# Crystals that contain vanadium screened for a given c-axis phonon-limited resistivity at 300 K

The c-axis phonon-limited resistivity at 300 K was to come to 38.2 μΩ cm, within 2.0 μΩ cm, for one of 11 crystals that contain vanadium. The candidates were calculated singly with PBEsol in the unnamed plane-wave code. For each candidate the Drude plasma energy was known from earlier calculations, as listed in the following table.

```
candidate  structure  Drude plasma energy (eV)
V2Sn          I4/mmm                       3.9
TaVWC2           R3m                       5.6
VMoSiC          P3m1                       3.7
TaVN          P4/nmm                       5.0
Ta2VMo3       P4/mmm                       7.7
VWC            I-4m2                       3.9
VSi2          I4/mmm                       4.8
TiVC2         P4/mmm                       5.1
V2AlC            R3m                       4.1
Ta2V          I4/mmm                       7.2
VMo2          I4/mmm                       7.4
```

The choice was guided by earlier results for crystals that contain vanadium, in which a higher Drude plasma energy mostly went with a lower c-axis phonon-limited resistivity at 300 K.

1. TaVWC2 came first and gave a c-axis phonon-limited resistivity at 300 K of 24.7 μΩ cm.
2. Too low, so the search moved to a lower Drude plasma energy, choosing TaVN at 5.0 eV. It gave 38.8 μΩ cm.

That result was within the tolerance, and the search among the crystals ended with this one.